Which of the crystals that contain zirconium has the wanted elastic constant C33

The question is which of 11 crystals that contain zirconium has an elastic constant C33 of 421.8 GPa, within 10.0 GPa. We calculate the elastic constant C33 one candidate at a time, with PET-OMat-S in UPET. The table below gives the formation energy of the candidates, as found in earlier calculations.

\begin{tabular}{lr}
\hline
candidate & formation energy (eV/atom) \\
\hline
ZrSi5SnC5 (P3) & 0.3090 \\
ZrNb4VN6 (P3m1) & -1.0735 \\
Zr2ZnPd (P4/mmm) & -0.4344 \\
ZrTiNbN3 (I4mm) & -1.4848 \\
ZrNbSiGe (R3m) & -0.4696 \\
ZrHfAlAsTe2 (P-4m2) & -0.7658 \\
Zr2NbCN2 (P-3m1) & -1.2535 \\
ZrNb2CN2 (P3m1) & -1.0337 \\
ZrSiC2 (R3m) & 0.0323 \\
ZrHfN2 (I4\_1/amd) & -1.8153 \\
ZrInNiAu (P4mm) & -0.3481 \\
\hline
\end{tabular}

For crystals that contain zirconium, earlier results suggest that where the formation energy is higher, the elastic constant C33 is mostly lower. That points us toward the next candidate.

First we calculate ZrInNiAu and obtain 135.6 GPa. That is too low, so we turn to a crystal with a lower formation energy: ZrHfN2, whose formation energy is −1.8153 eV/atom. It gives 501.8 GPa. The straight line through the two most recent results meets the target at a formation energy near −1.4948 eV/atom. So ZrTiNbN3 is next, at −1.4848 eV/atom, and it gives 417.9 GPa. This crystal satisfies the requirement, and we can stop after three runs.